We search 9 crystals that contain vanadium for a heat capacity at 300 K of 22.96 J/(K·mol of atoms), within 0.20 J/(K·mol of atoms). Each candidate needs its own calculation. These use PBEsol in VASP. The table below lists the mean nearest-neighbour distance of each candidate from earlier calculations.

| candidate | mean nearest-neighbour distance (Å) |
|---|---|
| VAlFe2 (Heusler) | 2.442 |
| NbV (CsCl type) | 2.707 |
| V2In (I4/mmm) | 2.606 |
| V2Ga (I4/mmm) | 2.553 |
| VMo (Cmmm) | 2.599 |
| ScVO4 (Cmcm) | 1.769 |
| TaV2N3 (R32) | 2.088 |
| V3As (Pm-3n) | 2.407 |
| V2Al (I4/mmm) | 2.548 |

Earlier results for crystals that contain vanadium show a trend. Those with a larger mean nearest-neighbour distance mostly have a higher heat capacity at 300 K. We use this to choose the next candidate.

1. We start with TaV2N3. The result is 17.45 J/(K·mol of atoms).
2. This is too low. So we pick a crystal with a larger mean nearest-neighbour distance: NbV, with 2.707 Å. It gives 25.01 J/(K·mol of atoms).
3. The last two results give a linear estimate. The target should lie at a mean nearest-neighbour distance of about 2.539 Å. Among those left, V2Al is closest at 2.548 Å. It yields 22.95 J/(K·mol of atoms).

The tolerance is met. We have found the crystal we were looking for.